# Search over share of Li replaced by Ga for a target lattice parameter b in BaNaLi4Si2 (Pmm2)

This search looks for the share of Li replaced by Ga that brings the lattice parameter b of BaNaLi4Si2 (Pmm2) to 5.992 Å within 0.020 Å. All runs use PBE in GPAW 26.7.0. Only the settings 0, 6.25, 12.5 and 25 % were available for the runs.

With the setting at 12.5 %, the first result is 6.268 Å.
This is too high, and one run does not show which way to go, so a second run is made at 25 %. It gives 5.994 Å.
Here the target of 5.992 Å is met within the tolerance, after two runs in total.